Using CHGNet 0.3.0 in the chgnet package, we look for the biaxial strain in its plane at which InBiSe3 (single layer) has a film height of 6.790 Å, give or take 0.020 Å. The workflow can run calculations only at -1.6, -0.8, 0, +0.8 and +1.6 %.

We start at 0 % and obtain 6.603 Å.

The result lies below the target. A second run at -0.8 % is needed to find the direction, and it gives 6.699 Å.

A straight line through the last two runs reaches the target at about -1.56 %. The nearest setting available is -1.6 %, which gives 6.795 Å.

Since this is close enough to 6.790 Å, within the tolerance, no further runs are needed. The search took three runs in total.